Finding the biaxial strain in the (0001) plane that gives SiGe4SnN8 (R3m) the wanted band gap

The question is at which biaxial strain in the (0001) plane the band gap of SiGe4SnN8 (R3m) comes to 1.30 eV, within 0.01 eV. It is settled by revPBE calculations run in the unnamed code. Possible settings: -1, -0.5, 0, +0.5 and +1 % only.

The first run, at +1 %, gives 1.17 eV. First run at an end of the range: too low. Remaining settings all lie on one side, and +0.5 % is next, with 1.24 eV.

Drawing a straight line through the last two results puts the target near +0.07 %. Next run at 0 %, the nearest available, gives 1.30 eV. The search ends with this run, as the result lies within the tolerance.

The runs, in the sequence they were carried out:

| strain (%) | band gap (eV) |
|---|---|
| 1 | 1.17 |
| 0.5 | 1.24 |
| 0 | 1.30 |